Which of 13 silicon vacancies in crystals that contain nitrogen has a defect formation energy of 5.8 eV, within 0.2 eV? To answer this, the defect formation energy was calculated for one candidate at a time with MACE-MPA-0 in MACE. From earlier calculations, the maximum shift of a host atom is already known for every candidate. These values are collected below.

```
candidate	crystal structure	defect	max. shift of a host atom (Å)
Si5CN8	I-4	Si vacancy (site 2 of 2), cell of 55 atoms	0.12
Hf3Si3N8	R3	Si vacancy, cell of 27 atoms	0.66
Si2GeN4	R3m	Si vacancy (4-fold site), cell of 27 atoms	0.21
ZrSi5N8	I-4	Si vacancy (site 2 of 2), cell of 27 atoms	1.14
MgSiN2	Pna2_1	Si vacancy, cell of 31 atoms	0.23
Mg2SiGeN4	I-4	Si vacancy, cell of 39 atoms	0.22
Si3Ge3N8	Imm2	Si vacancy (4-fold site), cell of 27 atoms	0.54
HfSi2Ge2SnN8	P1	Si vacancy (site 2 of 2), cell of 27 atoms	0.60
Ge2SiN4	P2_1/m	Si vacancy, cell of 27 atoms	0.21
Si9Ge3N16	P1	Si vacancy (site 7 of 9), cell of 27 atoms	0.27
Si3Ge2SnN8	Pm	Si vacancy (site 1 of 3), cell of 27 atoms	1.61
Si5GeN8	I-4	Si vacancy (site 2 of 2), cell of 27 atoms	0.78
Mg2SiSnN4	I-4	Si vacancy, cell of 39 atoms	0.14
```

Earlier results for silicon vacancies in crystals that contain nitrogen show that those with a larger maximum shift of a host atom mostly have a lower defect formation energy. This trend guided the choice of candidates. The first candidate is the Si vacancy in Si5CN8, with a calculated defect formation energy of 8.4 eV. The value lies above the target. The search therefore moves to the Si vacancy in Hf3Si3N8, whose maximum shift of a host atom of 0.66 Å is larger, and obtains 5.9 eV. Hence this crystal is the one being looked for, and no further candidates need to be examined.